At which strain along [001] under uniaxial stress does the volume per atom of W5Te8 (C2/m) reach 23.10 Å³, within 0.02 Å³? Calculations with PBEsol in VASP answer this. Each candidate setting must come from this list: -1.5, -0.75, 0, +0.75 and +1.5 %.

The search opens at -1.5 % with a result of 23.01 Å³. The current value is too low. It is known that stretching a crystal usually gives it more volume, so the search shifts to 0 % and finds 23.19 Å³. Drawing a straight line through the two latest points puts the target near -0.75 %. At -0.75 %, the nearest setting we can use, the value is 23.10 Å³. That is within the tolerance, so the search stops here.